## Finding the biaxial strain in the (0001) plane that gives WS2 (P6_3/mmc) a chosen density

Using optB86b-vdW in VASP, we search for the biaxial strain in the (0001) plane that gives WS2 (P6_3/mmc) a density of 7.787 g/cm³, within 0.030 g/cm³. The choice is limited to -2.4, -1.2, 0, +1.2 and +2.4 %, because runs were possible only at these settings.

The search begins at 0 %, and the result there is 7.631 g/cm³. Up to this point the value was too low. It is known that stretching a crystal usually lowers its density, so the search moved to -2.4 % and obtained 7.926 g/cm³. A linear estimate based on the last two runs points to about -1.3 %. We therefore run at -1.2 %, the closest available setting, and obtain 7.776 g/cm³. This is within the tolerance, so the search ended after three runs.